Goal: a maximum zone-centre phonon frequency without LO shift of 228 cm⁻¹ (tolerance 1 cm⁻¹) for ZrNiSn (half-Heusler), by adjusting the biaxial strain in the (001) plane. Method: PBEsol in GPAW. Calculations can be carried out at -2, -1, 0, +1 and +2 % and at no other setting.

At 0 %, the first result was 233 cm⁻¹. With the value too high and only one run done, I chose +1 % as a probe. It gave 228 cm⁻¹. The result lies within the tolerance of the target, so no further runs are needed.